It is to be determined at which biaxial strain in the (10-10) plane the minimum direct gap of InP (wurtzite) reaches 1.272 eV, within 0.007 eV. This is answered by calculations with RS-DDH in VASP. The crystal structures used here had been relaxed beforehand with HSE06. No setting other than -2.4, -1.6, -0.8 and 0 % can be used in a run.

Starting at 0 %, the first result is 1.216 eV. With the first run made at a limit of the range and its value too low, settings on only one side are left for consideration. -1.6 % is selected next. The result is 1.316 eV. The last two runs are joined by a straight line, which meets the target at roughly -0.90 %. A run at -0.8 %, the nearest available setting, yields 1.274 eV. This result is accepted as within the tolerance, and the search is concluded.